Here the target is a band gap of 3.50 eV for Mg2SiSnN4 (I-4), within 0.01 eV, and the quantity we vary is the biaxial strain in the (001) plane. Calculations are done with HSE06@PBE in GPAW. Keep in mind that the geometries come from a PBEsol relaxation carried out beforehand. Keep in mind that calculations are available only at -2, -1, 0, +1 and +2 %, so the answer has to be one of these settings.

The calculation at 0 % comes out at 3.38 eV.
Too low. To learn which direction helps, we make a second run at +1 % and obtain 3.33 eV.
From the last two runs, a linear estimate gives roughly −2.4 %. The closest available choice is −2 %, where we find 3.50 eV.
This is within the tolerance, so the search stops here.

To close, the table shows all runs in the order in which they were made.

<table>
<tr><th>strain (%)</th><th>band gap (eV)</th></tr>
<tr><td>0</td><td>3.38</td></tr>
<tr><td>1</td><td>3.33</td></tr>
<tr><td>−2</td><td>3.50</td></tr>
</table>